The volume per atom of ZrCuSi2 (P4/nmm) should come to 15.149 Å³, within 0.020 Å³. I searched for the biaxial strain in the (001) plane that does this, using PET-MAD-S 1.6 in UPET. We can only run it at -3, -2, -1 and 0 %.

The starting point was 0 %, which gave 15.488 Å³. So far the value is too high. Since stretching a crystal usually gives it more volume, the next setting should be -1 %. It gives 15.323 Å³. A linear estimate from the last two runs puts the target near -2.1 %. I used -2 %, the closest setting available. The result was 15.157 Å³. This lies within the tolerance of the target. The search took three runs.